## Finding the pressure that sets the volume per atom of CaZrAl2O6 (R32)

The volume per atom of CaZrAl2O6 (R32) should come to 9.703 Å³, give or take 0.010 Å³. We vary the pressure and compute the volume per atom with PBEsol in Quantum ESPRESSO 7.5. Calculations exist for 0, 1.5, 3 and 4.5 GPa and for no other settings.

At 0 GPa, the first run gives 9.817 Å³. So far the result is too high. We know that pressure lowers the volume per atom. This points to 1.5 GPa, which gives 9.741 Å³. The value moved toward the target but stopped short. At 4.5 GPa, further on, it is 9.600 Å³. From the last two runs, a straight line hits the target at roughly 2.3 GPa. At 3 GPa, the closest setting, the result is 9.669 Å³. Between 1.5 GPa and 3 GPa there is no further setting to try. Their results enclose the target of 9.703 Å³, yet neither meets the tolerance. The best is 3 GPa, at 9.669 Å³. A linear estimate puts the target at about 2.3 GPa.